The search covers 13 crystals that contain cadmium and seeks a band gap of 2.51 eV, within 0.10 eV, using HSE06 in VASP 6.6.1 for one candidate after another. The calculations use crystal structures relaxed beforehand with another method, r2SCAN.

The table below gives the known mean atomic mass for all candidates.

| candidate | structure | mean atomic mass (u) |
|---|---|---|
| CdPb3Te4 | Imma | 156 |
| CdSiP2 | P-4m2 | 51 |
| Cd2GeSnAs4 | Aem2 | 89 |
| CdCu2GeTe4 | I-4 | 103 |
| In2CdSe3S | P1 | 87 |
| CdHgO2 | R-3m | 86 |
| TiCd2SnO6 | R3 | 49 |
| CdAu2GeTe4 | Amm2 | 136 |
| CdAg2SnS4 | Ama2 | 72 |
| Zn3CdSeS3 | P3m1 | 60 |
| MgZn5Cd2O8 | Pm | 44 |
| MgCdTe2 | I-42d | 98 |
| CdCu2GeTe4 | P1 | 103 |

Among crystals that contain cadmium, a higher mean atomic mass mostly goes with a smaller band gap, according to earlier results. The search uses this to choose candidates.

Starting with MgCdTe2, the search obtains 2.37 eV.

The value is too low, so Cd2GeSnAs4, with a lower mean atomic mass of 89 u, comes next and gives 0.00 eV.

Cd2GeSnAs4 moves the result away from the target, which shows that the mean atomic mass alone does not decide the outcome. Since the value lies below the target, the search picks TiCd2SnO6, whose mean atomic mass of 49 u is lower. It gives 3.77 eV.

A linear estimate from the last two results places the target near a mean atomic mass of 62 u. The closest candidate left is Zn3CdSeS3, at 60 u, which yields 2.49 eV.

This crystal meets the target of 2.51 eV, so no further candidate follows.